Calculations with PBEsol in Quantum ESPRESSO are used to search 14 crystals that contain zinc. The target is a basal-plane phonon-limited electron mobility at 300 K of 184.0 cm²/(V s), with a tolerance of 20.0 cm²/(V s). One candidate is calculated at a time. Mobilities combine HSE06 bands (VASP) with GGA electron–phonon couplings (Quantum ESPRESSO).

We begin with known results. Earlier calculations provide the effective electron mass of each candidate, as listed below.

\begin{tabular}{lrr}
\hline
candidate & structure & electron mass (mₑ) \\
\hline
ZnCdSe2 & P-4m2 & 0.07 \\
ZnCdSeS & R3m & 0.10 \\
ZnBeTeSe & P3m1 & 0.15 \\
MgZnO2 & P-6m2 & 0.24 \\
MgZn2O3 & I-4m2 & 0.22 \\
ZnSiN2 & R3m & 0.23 \\
MgZnSe2 & P3m1 & 0.13 \\
ZnSe & wurtzite & 0.10 \\
MgZnO2 & R3m & 0.24 \\
ZnS & wurtzite & 0.17 \\
MgZn2O3 & P3m1 & 0.21 \\
CdZnS2 & P3m1 & 0.14 \\
Zn2TeS & P-4m2 & 0.12 \\
MgZnO2 & P-4m2 & 0.26 \\
\hline
\end{tabular}

The choice is guided by a trend. For crystals that contain zinc, those with a larger effective electron mass mostly show a lower basal-plane phonon-limited electron mobility at 300 K.

1. We begin with ZnS. The result is 451.7 cm²/(V s).
2. Too high. We move to a larger effective electron mass and select MgZnO2 (R3m), with 0.24 mₑ. There the value is 196.6 cm²/(V s).

The result matches the target of 184.0 cm²/(V s). This crystal is the one sought.